Selection among crystals that contain strontium by elastic constant C11

Candidates are calculated one after another until one has an elastic constant C11 of 40.7 GPa, within 5.0 GPa. The pool holds 12 crystals that contain strontium. The method is PBE in Quantum ESPRESSO 7.5.

The mean nearest-neighbour distance of every candidate is known from earlier calculations. It is listed below.

```
candidate         structure  mean nearest-neighbour distance (Å)
SrO               rock salt                                2.593
CsSrF3     cubic perovskite                                2.610
SrSi2                P4_332                                2.688
BaSrSO               P4/mmm                                2.891
SrMoO3     cubic perovskite                                2.164
SrHg              CsCl type                                3.468
SrC2                 I4/mmm                                1.765
KSrCl3               P4/mbm                                2.963
SrCl2              fluorite                                3.048
Sr4Sb2O              I4/mmm                                2.868
Sr2N                   R-3m                                2.611
Sr2LaIn             Heusler                                3.676
```

Earlier results for crystals that contain strontium show a trend. Those with a larger mean nearest-neighbour distance mostly have a lower elastic constant C11. This guides the choice of candidate. For CsSrF3, the first candidate, the elastic constant C11 is 82.9 GPa. The target is lower. Hence BaSrSO is tried, whose mean nearest-neighbour distance is larger at 2.891 Å. Its value is 108.5 GPa. The calculation for BaSrSO did not bring the target closer. Clearly the mean nearest-neighbour distance does not decide alone. The search continues. We are above the target and move to a larger mean nearest-neighbour distance: SrHg, at 3.468 Å, yields 43.9 GPa. This crystal is the one that was looked for.